Finding the pressure that gives B3AsP2 (Pmm2) the wanted band gap

This memo tracks a search on B3AsP2 (Pmm2). The pressure is varied until the band gap is 1.71 eV within 0.01 eV. All runs use G0W0@PBE in VASP. All geometries come from a prior relaxation with PBEsol. The run grid is fixed at 0, 4, 8 and 16 GPa. Points between these settings cannot be run.

Start at 0 GPa. Result: 1.75 eV. The first run used a setting at the end of the range. Its result was too high. Only settings on one side remain. The next run uses 8 GPa. It gives 1.68 eV.

By a straight line through the last two results, the target lies at about 4.6 GPa. Closest setting: 4 GPa. It gives 1.71 eV. This is within the tolerance. The search ends after three runs.